### Matching a target bulk modulus within crystals that contain magnesium

Which of 10 crystals that contain magnesium has a bulk modulus of 47 GPa, within 5 GPa? Bulk modulus is calculated one candidate at a time with WC in GPAW 26.7.0.

The table gives the volume per atom of each candidate, taken from earlier calculations.

\begin{tabular}{lr}
\hline
candidate & volume per atom (Å³) \\
\hline
MgTe (wurtzite) & 33.35 \\
Mg2SeS (P-4m2) & 24.29 \\
Mg2Ge (antifluorite) & 21.58 \\
Mg3ZnO4 (P4/mmm) & 9.49 \\
MgS (zinc blende) & 22.58 \\
Mg2Si (antifluorite) & 21.15 \\
MgTe (zinc blende) & 33.37 \\
Mg2Pb (antifluorite) & 26.49 \\
Mg2C (antifluorite) & 13.32 \\
MgTiO3 (cubic perovskite) & 11.04 \\
\hline
\end{tabular}

For crystals that contain magnesium, earlier results link a larger volume per atom mostly to a lower bulk modulus, which guides the next choice.

The first candidate, MgTe (wurtzite), gives 37 GPa. The result is too low, so Mg2SeS follows, its volume per atom smaller at 24.29 Å³. Result 53 GPa. By a straight line through the last two points, the target lies near 27.69 Å³ in volume per atom. Mg2Pb (26.49 Å³) is nearest and gives 40 GPa. The search stops here. Judging by the results so far and the rule that guided the search, the wanted crystal has a volume per atom between 24.29 Å³ and 26.49 Å³. None of the candidates not yet tried is in that range. The closest so far is Mg2SeS, with 53 GPa.